### Matching a wanted volume per atom among crystals of space group I4/mmm that contain sulfur

Among 11 crystals of space group I4/mmm that contain sulfur, one is sought whose volume per atom is 20.11 Å³, within 0.40 Å³. Each candidate is calculated in turn, using PBE in VASP. The table below lists the mean atomic mass of each candidate. These values are already known.

```
candidate  mean atomic mass (u)
Mg2CdS3                    42.9
PdSn2S4                    67.4
BeCd3S2                    68.4
Be4S                       13.6
CaIr2S4                    79.0
MgCd3S4                    61.2
CaS3                       34.1
SnPb2S3                   104.9
Pd2PtS3                    84.0
Sn2SeS3                    68.8
Sn3TeS2                    91.3
```

Earlier work on crystals of space group I4/mmm that contain sulfur gives a rule. A higher mean atomic mass mostly means a larger volume per atom. The search follows this rule.

The search begins with SnPb2S3, which gives 26.46 Å³. This lies above the target. A crystal with a lower mean atomic mass is tried next: Sn2SeS3, at 68.8 u. The result is 26.99 Å³. The result for Sn2SeS3 goes the wrong way. The mean atomic mass is therefore not the only factor. The search continues. A result that high called for a lower mean atomic mass. The next candidate, CaS3, with a mean atomic mass of 34.1 u, gave 19.62 Å³. A straight line through the last two results puts the target at a mean atomic mass of about 36.4 u. Of the candidates left, Mg2CdS3 comes nearest, at 42.9 u. It gives 18.94 Å³. For Mg2CdS3, the value moved away from the target, against the rule. The mean atomic mass alone does not decide the result. The search continues. As the value fell short of the target, MgCd3S4, whose mean atomic mass is higher at 61.2 u, was calculated next and gave 20.20 Å³. This crystal fits. Five runs were made in all.